Screening crystals of three elements for a given minimum direct gap

Which of the 12 crystals of three elements has a minimum direct gap of 3.612 eV, to within 0.100 eV? Calculations with rev-vdW-DF2 in Quantum ESPRESSO answer this, taking one candidate at a time. Earlier calculations give the following values of formation energy for the candidates.

```
candidate  structure  formation energy (eV/atom)
Cd3SnBr8       P-6m2                     -0.9258
MgSiF6        P4/mmm                     -3.0783
Mo2TeS3         P3m1                     -0.7918
Pb2SeS        P4/mmm                     -0.6098
Sb2TeSe2        R-3m                     -0.1840
CaGeCl4       P4/nmm                     -1.5946
CdGe2I6        P-3m1                     -0.7049
SnPbI4          R-3m                     -0.8701
Al2TeSe        P-3m1                     -0.5508
SrPbCl4       P4/nmm                     -1.8596
BaSnF4        P4/nmm                     -3.2446
B3AsN2         P-6m2                      0.4451
```

Among crystals of three elements, a higher formation energy has in earlier results mostly gone with a smaller minimum direct gap. The choice of candidates follows this rule.

MgSiF6 is calculated first. Its minimum direct gap is 2.013 eV. Too low. Next: BaSnF4, with a lower formation energy (-3.2446 eV/atom). Result: 3.613 eV. This is the crystal sought. The search is complete after two runs.